Among 11 films with (110) faces, a crystal is sought with an electron affinity of 4.22 eV, within a tolerance of 0.09 eV. The electron affinity of each candidate is calculated in turn with HSE06@PBE, using GPAW. The structures used here are those obtained from a previous relaxation with PBE.

Previous calculations supply the following values of the band gap for the candidates.

```
candidate       crystal structure                    film  band gap (eV)
Na2S(110)            antifluorite                  11.6 Å            3.1
GaInN2(110)                 I-42d                   6.8 Å            1.6
HgTe(110)                       –  7 Å, Te at the surface            1.3
LiAgF2(110)                 I-42d                   5.5 Å            4.0
ZrSiO4(110)                 F-43m                   8.8 Å            2.8
SnPbO2(110)                  Imma                   7.9 Å            2.1
ZnBeO2(110)                 I-42d                   6.1 Å            4.4
ZnGeP2(110)                 I-42d                   3.9 Å            2.0
Ta2O5(110)                   Cmmm                   3.7 Å            4.7
Al2Ga2PN3(110)               Fmm2                   7.2 Å            1.2
KCl(110)                CsCl type                  16.3 Å            5.5
```

Among films with (110) faces, a larger band gap has in earlier results mostly gone together with a smaller electron affinity. The search draws on this tendency. The first candidate is GaInN2(110), for which the electron affinity comes out as 4.61 eV. The result lies above the target. A candidate with a larger band gap is therefore selected, namely SnPbO2(110), at 2.1 eV, and its calculation yields 3.04 eV. Drawing a straight line through the two most recent results, the target corresponds to a band gap of approximately 1.7 eV. The closest remaining candidate is ZnGeP2(110), at 2.0 eV, which gives 4.16 eV. The result matches the target of 4.22 eV, so this crystal is the one sought.